Goal: a band gap of 6.00 eV for Hf2GeO6 (C2), within 0.01 eV, by varying the biaxial strain in the (100) plane. All runs use HSE06@PBE in GPAW. Crystal structures come from a prior relaxation with PBE. Runs are possible only at 0, +1.2, +2.4 and +3.6 %.

A first run at 0 % yields 6.03 eV. The first run was made at an end of the range, and its value exceeds the target. This leaves settings on one side only, and +2.4 %, run next, gives 5.95 eV.

The linear estimate from the last two runs is about +0.9 %. The next run uses the nearest available setting, +1.2 %, and gives 6.00 eV. The tolerance is met, which completes the search after three runs.

Each run from this workflow appears below, in the sequence in which it was made.

```
strain (%)  band gap (eV)
0                    6.03
2.4                  5.95
1.2                  6.00
```